**Search over pressure for a target lattice parameter a in HgSe (rock salt)**

Below, the pressure is varied for HgSe (rock salt) until its lattice parameter a lies within 0.01 Å of 5.71 Å. The calculations were done in VASP with r2SCAN. Calculations are available only at the following settings: 0, 1.5, 3, 4.5 and 6 GPa.

Starting at 0 GPa, we obtain 5.75 Å. At this point the result is too high. It is known that pressure usually shortens the lattice parameters. The search therefore continues with 1.5 GPa, and the value becomes 5.71 Å. This is within the tolerance, so the search stops here.